For CuI (zinc blende), we search for the pressure that brings the band gap to 2.02 eV, allowing a deviation of 0.01 eV. All runs use PBEsol+U in Quantum ESPRESSO 7.5. Only the following settings are available for runs: 0, 2, 4 and 8 GPa.

Starting at 0 GPa, we find 1.72 eV.
An initial calculation at the limit of the range gave a value below the target. Only settings in one direction are therefore left, and 2 GPa follows with 1.80 eV.
If the value changes linearly, the target lies at about 7.5 GPa. So we take 8 GPa, the nearest setting, and find 2.01 eV.
We have reached the target of 2.02 eV within the tolerance, which ends the search.

The runs discussed so far are summarised below, in the sequence in which they were performed.

```json
[
  {"pressure (GPa)": 0, "band gap (eV)": 1.72},
  {"pressure (GPa)": 2, "band gap (eV)": 1.80},
  {"pressure (GPa)": 8, "band gap (eV)": 2.01}
]
```